The aim is to find the pressure at which the volume per atom of WMoP2Br2 (P-6m2) reaches 18.24 Å³, within 0.02 Å³, using vdW-DF-cx calculations in SIESTA. For now, the runs are limited to the settings 0, 0.5, 1 and 2 GPa.

The search begins at 0 GPa, which gives 18.37 Å³. At present the value is too high. Physics tells us that pressure lowers the volume per atom, so 0.5 GPa comes next. Its result is 18.25 Å³. With this result inside the tolerance, no further runs are needed.